Which of 13 crystals of space group P6_3mc has an effective hole mass of 0.39 mₑ, within 0.03 mₑ? The effective hole mass is calculated with mBJ in VASP, one candidate at a time. All structures come from an earlier relaxation with r2SCAN.

Earlier calculations give the minimum direct gap of each candidate:

<table>
<tr><th>candidate</th><th>minimum direct gap (eV)</th></tr>
<tr><td>TiSiC2</td><td>1.754</td></tr>
<tr><td>CaAlSbO</td><td>2.488</td></tr>
<tr><td>CaAlBiO</td><td>1.920</td></tr>
<tr><td>CaHgSO</td><td>2.062</td></tr>
<tr><td>Zn3TeSe2</td><td>1.860</td></tr>
<tr><td>ZnS</td><td>3.799</td></tr>
<tr><td>CdS</td><td>2.649</td></tr>
<tr><td>In2BN3</td><td>1.275</td></tr>
<tr><td>MgS</td><td>5.063</td></tr>
<tr><td>Al2BN3</td><td>5.593</td></tr>
<tr><td>HgS</td><td>0.661</td></tr>
<tr><td>Mg3TeSe2</td><td>2.930</td></tr>
<tr><td>CaAlPO</td><td>3.918</td></tr>
</table>

For crystals of space group P6_3mc, earlier results link a larger minimum direct gap to a larger effective hole mass in most cases. The choice of the next candidate follows this trend. Starting with HgS, the result is 0.23 mₑ. Since the value lies below the target, In2BN3 is chosen next for its larger minimum direct gap of 1.275 eV. It yields 0.40 mₑ. This is the crystal that was looked for, and the search stops here.